Crystals that contain chlorine screened for a target volume per atom

From a set of 12 crystals that contain chlorine, a crystal with a volume per atom of 21.6 Å³ (tolerance 0.5 Å³) is sought. The calculations are carried out with PBEsol in VASP 6.6.1, for one candidate at a time. For all candidates, the mean atomic mass is available in advance, as shown below.

| candidate | structure | mean atomic mass (u) |
|---|---|---|
| BaSrLi2Cl6 | P4/mmm | 45.2 |
| MgCrPCl | Pmm2 | 35.7 |
| ZrBN2Cl | I-4m2 | 33.1 |
| NaBr2Cl | P4/mmm | 54.6 |
| Ba2BrClF2 | P2_1/m | 71.3 |
| CsNiCl3 | P6_3/mmc | 59.6 |
| Sr4Mg2P3Cl3 | C2/m | 49.9 |
| BaMgBiCl | P4/nmm | 101.5 |
| K2OsBr2Cl4 | Imm2 | 63.3 |
| Cs4Sn3PbCl12 | Im-3m | 76.0 |
| Cs2SnBr3Cl3 | R3m | 81.2 |
| Cs2SeCl6 | Fm-3m | 61.9 |

Earlier results for crystals that contain chlorine show that those with a higher mean atomic mass mostly have a larger volume per atom. This trend guides the choice of the next candidate.

Sr4Mg2P3Cl3 is taken as the starting candidate, and its volume per atom is found to be 27.8 Å³.

That is too high, so the next candidate has a lower mean atomic mass: ZrBN2Cl, at 33.1 u. It gives 13.5 Å³.

A linear estimate from the two most recent results places the target near a mean atomic mass of 42.6 u. The closest remaining candidate is BaSrLi2Cl6 (45.2 u), which yields 21.5 Å³.

The result is within the tolerance, and the search ends with this crystal.